LDA calculations in Quantum ESPRESSO are used to identify, among 11 crystals that contain lanthanum, a crystal whose transverse speed of sound equals 2.468 km/s within 0.040 km/s. One candidate is calculated at a time. For each candidate, the volume per atom obtained in earlier calculations is summarised in the table below.

| candidate | volume per atom (Å³) |
|---|---|
| LaS (rock salt) | 24.00 |
| La4As3P (Pm-3m) | 27.49 |
| La4SbAs3 (Pm-3m) | 29.19 |
| SrLaCu4Si4 (Cmmm) | 16.23 |
| La4AsP3 (Pm-3m) | 26.62 |
| SrLa3 (Cu3Au type) | 35.32 |
| La4PTe3 (Pm-3m) | 30.56 |
| LaSe (rock salt) | 26.70 |
| LaH2 (fluorite) | 14.32 |
| LaSn2Pb (P4/mmm) | 26.61 |
| La4Sb3As (Pm-3m) | 31.61 |

Candidates are selected on the basis that, for crystals that contain lanthanum, earlier results mostly link a larger volume per atom with a lower transverse speed of sound.

1. The first candidate, La4AsP3, yields a transverse speed of sound of 2.871 km/s.
2. A larger volume per atom is sought next because the value is too high, and La4Sb3As, with a volume per atom of 31.61 Å³, gives 2.313 km/s.
3. A straight line through the last two results places the target at a volume per atom of about 30.22 Å³. Of the remaining candidates, La4PTe3 (30.56 Å³) lies closest and gives 2.246 km/s.
4. This result for La4PTe3 runs counter to the rule of thumb, so the volume per atom cannot be the sole determining factor. The search continues with the remaining candidates. A smaller volume per atom is sought next because the value is too low, and La4As3P, with a volume per atom of 27.49 Å³, gives 2.699 km/s.
5. From a straight line through the two most recent results, a volume per atom of about 29.06 Å³ is expected to meet the target. La4SbAs3 (29.19 Å³) comes closest among those left and gives 2.502 km/s.

The target of 2.468 km/s is thus met by this crystal, and no further candidates were examined.